In this section, the share of Ag replaced by Pd was sought at which the lattice parameter a of CoAg (R-3m) reached 2.648 Å to within 0.002 Å. The runs were made with PBEsol in VASP. Only the settings 0, 25, 50, 75 and 100 % were open to calculation.

A first run was made at 25 %. It gave 2.665 Å. The value was too high. Since one run alone did not indicate the direction, a second one followed at 75 %, giving 2.647 Å. This result met the target of 2.648 Å within the tolerance, which ended the search after two runs. An interpolation between the runs placed a value of exactly 2.648 Å at about 72.2 %.